**Which of the films with (010) faces that contain tellurium has the wanted minimum direct gap**

Which of 12 films with (010) faces that contain tellurium has a minimum direct gap of 2.0 eV, within 0.1 eV? We calculate the minimum direct gap for one candidate at a time, using r2SCAN in VASP.

The table below lists the mean nearest-neighbour distance of each candidate. These values come from earlier calculations.

```
candidate	crystal structure	film	mean nearest-neighbour distance (Å)
Zn2BeTeS2(010)	Imm2	3.9 Å	2.2174
GeSnTe2(010)	Cm	6.4 Å	2.7504
ZnHg2Te3(010)	Imm2	13.8 Å	2.7018
Cd2TeSe(010)	Pmn2_1	8.9 Å	2.6765
ZnBeHgTe3(010)	Cm	4.3 Å	2.4735
Ge6TeSe5(010)	Cm	17.8 Å	2.5472
Zn5Te4Se(010)	Cm	6.4 Å	2.5258
ZnCd2Te2Se(010)	Imm2	8.8 Å	2.6348
Zn5TeSeS3(010)	Imm2	7.9 Å	2.3420
Sn3Te2Se(010)	C2/m	13.1 Å	2.8886
PbTe(010)	NiAs type	15.5 Å	3.1512
Zn5HgTe6(010)	Cm	6.5 Å	2.6230
```

Among films with (010) faces that contain tellurium, a larger mean nearest-neighbour distance mostly goes with a smaller minimum direct gap. This is known from earlier results. It guided my choice.

We start with Zn2BeTeS2(010). The result is 2.4 eV.

The value is too high, so the next crystal needs a larger mean nearest-neighbour distance. We try Zn5TeSeS3(010) (2.3420 Å) and get 2.0 eV.

The target is met by Zn5TeSeS3(010), at 2.0 eV. In total we made two runs.